To find the biaxial strain in the plane normal to [001] that gives SiO2 (P3_221) a volume per atom of 12.69 Å³ (within 0.03 Å³), I ran the unnamed code with PBE at several settings. We can only run it at -3, -2.25, -1.5, -0.75 and 0 %.

At -0.75 %, the result was 13.19 Å³. So far the value is too high. Since stretching a crystal usually gives it more volume, the next setting should be -2.25 %. It gives 12.84 Å³. A straight line through the last two runs reaches the target at about -2.89 %. The nearest available setting is -3 %. It gave 12.67 Å³. This lies within the tolerance of the target. The search took three runs.